At which biaxial strain in the (11-20) plane does the density of Zr2Nb3C2N3 (R3m) come to 7.381 g/cm³, within 0.020 g/cm³? This is determined from PET-OMat-S calculations carried out in UPET. Within the present scheme, calculations are possible exclusively at -2, -1, 0, +1 and +2 %.

Starting at 0 %, the calculation returns 7.486 g/cm³. The current value is too high. It is known that stretching a crystal usually lowers its density. The search therefore moves to +2 %, which yields 7.302 g/cm³. The straight line through the two most recent results meets the target at roughly +1.1 %. At +1 %, the nearest setting that can be used, the calculation gives 7.395 g/cm³. Since this is within the tolerance, the search terminates here, having required three runs.